**Searching crystals of space group Cmcm for a given formation energy**

Here's a search through 10 crystals of space group Cmcm for a formation energy of -0.54 eV/atom (tolerance 0.08 eV/atom). Each formation energy is an r2SCAN calculation in GPAW, done one candidate at a time. These are the candidates, along with their mean atomic mass, which is already known:

| candidate | mean atomic mass (u) |
|---|---|
| CaRuO3 | 37.83 |
| CuAgSe | 83.46 |
| SiGe3 | 61.49 |
| CsAu2Cl3 | 105.53 |
| NaMgF3 | 20.86 |
| VHO2 | 20.99 |
| YAg | 98.39 |
| NaHg | 111.79 |
| LiAg | 57.41 |
| NaBBr4 | 58.90 |

The earlier results for crystals of space group Cmcm point to a trend: a higher mean atomic mass mostly goes along with a higher formation energy. That's what guides the choice here.

First up: SiGe3, with a formation energy of 0.01 eV/atom.

Too high. Moving to a lower mean atomic mass, the next candidate is CaRuO3 (37.83 u), which gives -2.00 eV/atom.

The linear estimate from the last two results is a mean atomic mass of about 55.02 u. LiAg comes closest among those left, with 57.41 u, and gives -0.12 eV/atom.

After three runs, I have to report that the search came up empty. The results and the search rule both point to a mean atomic mass somewhere between 37.83 u and 57.41 u, and there's no untried candidate in that interval. LiAg's value of -0.12 eV/atom was the nearest we got.